The question was which of 12 crystals that contain molybdenum had an elastic constant C44 of 216 GPa, within 7 GPa. We calculated the elastic constant C44 one candidate at a time, with r2SCAN in VASP. The table below gave the volume per atom for every candidate, taken from earlier calculations.

| candidate | structure | volume per atom (Å³) |
|---|---|---|
| NbMo | CsCl type | 16.85 |
| MoO3 | P4/nmm | 14.17 |
| Ba2WMoO6 | Fm-3m | 13.55 |
| MoN | WC type | 10.10 |
| ReMoO6 | P4mm | 13.55 |
| TaMoN2 | P-6m2 | 10.49 |
| MoN2 | P6_3/mmc | 9.47 |
| Hf3MoC4 | Pm-3m | 11.83 |
| NbMoC2 | P4/mmm | 10.81 |
| Cd3Mo | Cu3Au type | 18.73 |
| MoB3 | R-3m | 9.16 |
| MoPbO3 | cubic perovskite | 12.79 |

Earlier results for crystals that contain molybdenum showed that those with a larger volume per atom mostly had a lower elastic constant C44. We used that to guide the choice.

Our first calculation was for TaMoN2 and gave an elastic constant C44 of 155 GPa.

The value was too low. Next came MoB3, a crystal with a smaller volume per atom (9.16 Å³), and it gave 253 GPa.

From the last two results, a straight line gave about 9.66 Å³ as the volume per atom to aim for. Among the remaining crystals MoN2 was closest, at 9.47 Å³, and it gave 218 GPa.

So this was the crystal we had been looking for.